At which pressure does ZnS (zinc blende) have a change in volume per atom of -4.86 %? A deviation of up to 0.20 % is accepted. The search uses PBEsol calculations run in VASP. Only the settings 1.5, 3, 4.5 and 6 GPa are available for runs.

A first run at 6 GPa gives -6.34 %.

The first run used a setting at one end of the range. Its result was too low. Only settings on one side now remain. The next run uses 4.5 GPa. It gives -4.94 %. This matches the target of -4.86 % closely enough. The search ends.